Here the search runs over 10 crystals of space group F-43m, seeking a maximum zone-centre phonon frequency without LO shift of 954 cm⁻¹ within 30 cm⁻¹. We compute one candidate at a time, with PBE in VASP 6.6.1.

For reference, the table below lists the mean nearest-neighbour distance of every candidate, taken from earlier calculations.

| candidate | mean nearest-neighbour distance (Å) |
|---|---|
| AlAgRhRu | 2.68 |
| CsRbZrCl6 | 2.77 |
| Zn2AlAg | 2.77 |
| MgSc4ZnO8 | 2.07 |
| HfTiO4 | 1.84 |
| HfGeO4 | 1.80 |
| Ti5SiN8 | 1.91 |
| Hf5SiN8 | 2.01 |
| Zr5SiN8 | 2.02 |
| CsClO4 | 1.79 |

Among crystals of space group F-43m, a larger mean nearest-neighbour distance has mostly gone together with a lower maximum zone-centre phonon frequency without LO shift in earlier results, and we use this to choose.

Our first choice is MgSc4ZnO8. Its maximum zone-centre phonon frequency without LO shift is 604 cm⁻¹. The result lies below the target. We therefore move to CsClO4, with a smaller mean nearest-neighbour distance of 1.79 Å, and obtain 1013 cm⁻¹. A straight line through the last two results puts the target at a mean nearest-neighbour distance of about 1.83 Å. Of the candidates left, HfTiO4 comes nearest (1.84 Å), and it gives 971 cm⁻¹. The search is therefore over: this crystal meets the requirement.